For CdO (zinc blende), the aim is a strain normal to the plane of -1.50 %, within 0.30 %. The biaxial strain in the (001) plane is varied, and each setting is calculated with LDA in CP2K 2026.2. Calculations are available only at -1.5, -0.75, +0.75 and +1.5 %.

At +1.5 %, the first calculation gives -2.81 %. Because a crystal that is stretched in a plane usually gets thinner across it, the search can respond to a value that is too low in a definite way. It continues with +0.75 %. That run gives -1.40 %. With this value the target is reached within the tolerance. The search is complete. Interpolation between the calculated points gives about +0.803 % for a value of exactly -1.50 %.